Candidates among selenium-doped crystals for a wanted substitution energy

Here is how I searched 9 selenium-doped crystals for a substitution energy of 0.42 eV, within 0.10 eV. The runs used r2SCAN+rVV10 in VASP 6.6.1, one candidate at a time.

Here is the change in volume per atom of each candidate from earlier calculations.

```
candidate,crystal structure,defect,change in volume (%)
GeBiSbTe4,R3m,"Se-doped, cell of 28 atoms",-1.0
Mo4Te5S3,Cm,"Se-doped, cell of 24 atoms",0.8
WMoTe4,P-6m2,"Se-doped, cell of 24 atoms",-1.1
MoPI,P6_3mc,"Se-doped, cell of 24 atoms",-1.1
SrBi2O4,C2/m,"Se-doped, cell of 28 atoms",10.5
HfPtSn2S8,P3m1,"Se-doped, cell of 36 atoms",0.7
NbW2SnS8,P-6m2,"Se-doped, cell of 36 atoms",0.6
SnSb2Te4,R-3m,"Se-doped, cell of 28 atoms",-1.1
SnS2,CdI2 type,"Se-doped, cell of 27 atoms",-0.7
```

The choice follows a trend seen for selenium-doped crystals: where the change in volume per atom is larger, the substitution energy is mostly higher too.

The first run was for Se-doped SnSb2Te4. It gave a substitution energy of -0.11 eV.

That falls short. A crystal with a larger change in volume per atom should help, so I ran Se-doped NbW2SnS8, whose change in volume per atom is 0.6 %. It gave 0.48 eV.

This one fits, so I stopped here.